At which biaxial strain in the (10-10) plane does the volume per atom of SiO2 (P6_3/mmc) reach 16.747 Å³, within 0.030 Å³? I answer this with PET-MAD-S 1.6 calculations in UPET. Runs are available at -1.6, -0.8, 0, +0.8 and +1.6 % and at no other setting.

The first calculation is at 0 %. It gives 16.892 Å³.

The value so far is too high. Since stretching a crystal usually gives it more volume, I know which side to search on, and I try −1.6 % next. It gives 16.616 Å³.

By a straight line through the two most recent points, the target lies at about −0.84 %. At −0.8 %, the closest setting I can use, I get 16.753 Å³.

This is within the tolerance of the target, so I stop here after three runs.